**A target effective hole mass among crystals that contain aluminium**

Which of 11 crystals that contain aluminium has an effective hole mass of 0.72 mₑ, within 0.09 mₑ? To find out, we calculate the effective hole mass with PBEsol in Quantum ESPRESSO for one candidate after another.

Earlier calculations give the minimum direct gap for every candidate, as shown in the following table.

| candidate | structure | minimum direct gap (eV) |
|---|---|---|
| AlCuW2O8 | C2/c | 1.1 |
| AlGa4Sb5 | I-4 | 0.3 |
| Sc3AlIn3N7 | Cm | 1.3 |
| AlGa4InP6 | Cm | 1.2 |
| Sc2AlGaN4 | I-4 | 2.8 |
| AlGa2Sb2As | C222_1 | 0.4 |
| YAl2InN4 | P3m1 | 1.3 |
| Al4TeSeS2 | Pm | 1.6 |
| AlB5N6 | R3 | 5.5 |
| Al7Sb3As4 | R3m | 0.5 |
| InAlN2 | P-4m2 | 1.1 |

Earlier results for crystals that contain aluminium show that those with a larger minimum direct gap mostly have a larger effective hole mass. This guides the choice of the next candidate.

We start with AlGa2Sb2As. Its effective hole mass is 0.08 mₑ. The value lies below the target. The next candidate, Al4TeSeS2, has a larger minimum direct gap of 1.6 eV and yields 0.92 mₑ. The value is too high, which points to a smaller minimum direct gap. The next choice, Sc3AlIn3N7 at 1.3 eV, yields 0.73 mₑ. This crystal is the one the search was for. It took three runs to find it.